Goal: a mean nearest-neighbour distance of 2.6162 Å ± 0.0010 Å for TiMo (Cmmm), by varying the strain along [010] under uniaxial stress. Calculations: LDA, SIESTA 5.4.2. Runs can be made at -0.5, 0, +0.5 and +1 % only.

The run at 0 % comes out at 2.6239 Å.
Too high, and one run shows no direction, so a second run follows at +0.5 %: 2.6187 Å.
The trend is right but too small, so +1 % follows and gives 2.6136 Å.
Neither +0.5 % nor +1 %, adjacent settings whose results straddle 2.6162 Å, is within the tolerance. The nearer result is that of +0.5 %, 2.6187 Å, and interpolating between the two gives roughly +0.75 %.